# Setting the density of states near the Fermi level of ZrTiMo2Si4 (Pmm2) through control of strain along [001] under uniaxial stress

This section determines the strain along [001] under uniaxial stress at which the density of states near the Fermi level of ZrTiMo2Si4 (Pmm2) reaches 0.591 states/eV per atom, within 0.004 states/eV per atom. The answer is obtained from PBE calculations in Quantum ESPRESSO. The available runs are restricted to the settings -2, -1, 0, +1 and +2 %.

The search starts at 0 %, where the result is 0.570 states/eV per atom. The result lies below the target. To establish the direction, a second calculation is carried out at -1 %, which yields 0.549 states/eV per atom.

The last two results, joined by a straight line, reach the target at roughly +1.0 %. At +1 %, the nearest available setting, the result is 0.592 states/eV per atom. With this result the target of 0.591 states/eV per atom is met within the tolerance, and the search ends.